## Ga2In3AsP4 (R3m): tuning the transverse strain through the strain along [0001] under uniaxial stress

The question is this. At which strain along [0001] under uniaxial stress does the transverse strain of Ga2In3AsP4 (R3m) reach 0.324 %, within 0.030 %? Calculations with PBE in VASP will answer it. Only the settings -1.5, -0.75, +0.75 and +1.5 % can be computed. Values between them are not available.

The search starts at −0.75 %, which gives 0.161 %. The current value is too low. We recall that a crystal that is stretched in one direction usually shrinks across it. This points to −1.5 % as the next setting, and the calculation gives 0.330 %. This lies within the tolerance of the target, so the search ends. By interpolation, the setting for exactly 0.324 % is about −1.473 %.